The question is at which pressure the lattice parameter b of Al2GaInSb4 (Pmm2) equals 8.664 Å, to within 0.010 Å. It is answered by PET-OMAD-S calculations carried out in UPET 0.3.1. Runs are available only at the following settings: 0, 1, 2, 3 and 4 GPa.

The initial calculation at 4 GPa yields 8.613 Å. Because pressure usually shortens the lattice parameters, and the value obtained so far is too low, the search moves to 2 GPa. This run gives 8.705 Å. From a linear estimate the target lies at about 2.9 GPa. At 3 GPa, the nearest available setting, the value is 8.657 Å. This value lies within the tolerance around the target of 8.664 Å, so the search stops here.